For Ge (P6_3/mmc), the question is which thickness of a hydrogen-capped film with (0001) faces brings the ionisation energy to 4.58 eV within 0.02 eV. Calculations with rSCAN in VASP 6.6.1 were used to find out. Before these calculations, the structures were relaxed using a different method, PBE. It should be said that runs could only be carried out at 6.7, 10, 13.4 and 16.7 Å, and no intermediate settings were considered.

The first run, at 16.7 Å, gives 4.44 eV. The first run used the setting at one end of the available range, and the value it gave was too low. This meant that only the settings on one side of it were left to try, so the next run used 13.4 Å, which gave 4.49 eV.

Moving in the same direction but further, to 6.7 Å, gives 4.75 eV. The target is bracketed by the runs at 6.7 Å and 13.4 Å, and the run at 10 Å, in between, gives 4.57 eV. As this falls within the tolerance, no further runs were needed.